For KGeAsCl2 (P-6m2), the aim is a volume per atom of 28.59 Å³, within 0.20 Å³, and the quantity to be varied is the pressure. The calculations were carried out at the PBE level in VASP. Calculations are, however, available only at 0, 1.5, 3 and 4.5 GPa, so the answer must be drawn from these settings alone.

At 4.5 GPa, the calculation yields 26.48 Å³. It is known that pressure lowers the volume per atom. As the result obtained so far is too low, the search moves accordingly to 1.5 GPa, where the value is 28.66 Å³. This falls within the tolerance, and the search concludes after two runs. An interpolation between the calculated points puts the exact value of 28.59 Å³ at roughly 1.60 GPa.